Aim: to find the strain along [110] under uniaxial stress at which the density of B2TeS2 (I4_1md) reaches 4.19 g/cm³, within 0.01 g/cm³. Method: PBE calculations in ABINIT. Only the settings -3.6, -2.4, -1.2 and 0 % are available for the calculations.

Run 1, at 0 %, gives 4.13 g/cm³. At this stage the result is too low, and stretching a crystal usually lowers its density. Setting -1.2 % is therefore run next. It gives 4.16 g/cm³. On a linear estimate the target lies at about -2.4 %. Of the settings available, -2.4 % is nearest. It gives 4.19 g/cm³. The result agrees with the target of 4.19 g/cm³ to within the tolerance, so the search is complete after three runs.